At which biaxial strain in the (001) plane does the in-plane stress of YAl2 (cubic Laves) reach -1.271 GPa, within 0.200 GPa? Calculations with PET-MAD-S 1.6 in UPET 0.3.1 answer this. Calculations can be run at -1, -0.5, +0.5 and +1 % and at no other settings.

At +0.5 %, the first calculation gives 0.855 GPa.

The current value is too high. Since more stretching needs more tensile stress, the next run uses -0.5 %, which gives -0.922 GPa.

The last step went the right way but not far enough, so the next run is at -1 %, further on. It gives -1.850 GPa.

No setting meets the tolerance. -1 % and -0.5 % are neighbours whose results bracket -1.271 GPa, and the closer of the two is -0.5 % at -0.922 GPa. Linear interpolation places the target near -0.69 %.